Target: a band gap of 5.1 eV, within 0.1 eV. Candidates: 9 crystals of space group P2 that contain oxygen. Each is calculated in turn with r2SCAN, using GPAW 26.7.0. Each candidate's volume per atom, as found in earlier calculations, is given in the table.

```
candidate,volume per atom (Å³)
Ge3SnO8,9.79
HfGe2SnO8,10.59
LaYTaNbO8,13.00
TiSiGeO6,16.73
HfSiGeO6,18.13
Hf3SnO8,12.16
ZrSiGeO6,18.22
MgCdW2O8,11.76
Hf2TiGeO8,12.46
```

In earlier results for crystals of space group P2 that contain oxygen, volumes per atom and band gaps mostly rise together. A larger volume per atom thus suggests a larger band gap.

Starting with Ge3SnO8, the calculation gives 2.4 eV. Too low, so next a crystal with a larger volume per atom: ZrSiGeO6, at 18.22 Å³. It gives 5.2 eV. This crystal meets the target 5.1 eV, and the search ends.